At what pressure does HgCdTe2 (P-6m2) reach a volume per atom of 34.5 Å³, within 0.1 Å³? Calculations with PBE in Quantum ESPRESSO can answer that, as follows. Runs can be set up at 0, 0.5, 1 and 2 GPa, but not at any setting other than these.

I started at 0 GPa, which gives 35.9 Å³. Here it helps to recall that pressure lowers the volume per atom. The value is currently too high, so the next run uses 1 GPa and gives 34.5 Å³. That counts as a match for the target, and the search is finished after two runs.